Question: which shear strain between [110] and [001] brings the mean nearest-neighbour distance of AlB3N4 (P-43m) to 1.6304 Å, within 0.0009 Å? Method: PBEsol in Quantum ESPRESSO. The settings that can be computed are 0, +1.12, +2.25 and +3.38 %.

First run: 1.6367 Å at 0 %. The search began at the end of the range. That first value was too high. So the remaining settings all lie on one side. Next comes +2.25 %, which gives 1.6240 Å.

The next setting comes from a straight line through the last two runs, which gives about +1.1 %. The nearest available choice is +1.12 %. The run there gives 1.6303 Å. This lies close enough to the target of 1.6304 Å. The search stops after three runs.